BAs (zinc blende): finding the pressure that gives a chosen bulk modulus

Which pressure brings the bulk modulus of BAs (zinc blende) to 164 GPa, within 2 GPa? Calculations with PBEsol, carried out in VASP, settle this. Runs are possible at 0, 3, 6, 9 and 12 GPa and at no other setting.

We begin at 3 GPa. The result is 153 GPa.

The first result is too low. A second run at 6 GPa is needed to see the trend, and it gives 165 GPa.

With this result the target is met within the tolerance. In total the search took two runs.